Finding the number of layers that gives GaSe (P-6m2) the wanted band gap

The aim is to locate the number of layers for which GaSe (P-6m2) has a band gap of 1.15 eV, accurate to 0.05 eV, and VASP 6.6.1 calculations at the PBEsol+D3(BJ) level serve this purpose. The structures had been optimised beforehand with PBE+D3(BJ), a different method from that of the present calculations. In practice this question can only be addressed at 1, 2, 3 and 4 layers, since these are the only settings at which runs are possible.

The opening run is made at 2 layers and returns 1.39 eV. Being too high, the value calls for a second run to find the direction, and at 1 layer this yields 1.97 eV.

The last step went the wrong way, so the next run is made on the other side, at 3 layers, giving 1.14 eV. The result is therefore close enough to the target, and the search concluded after three runs.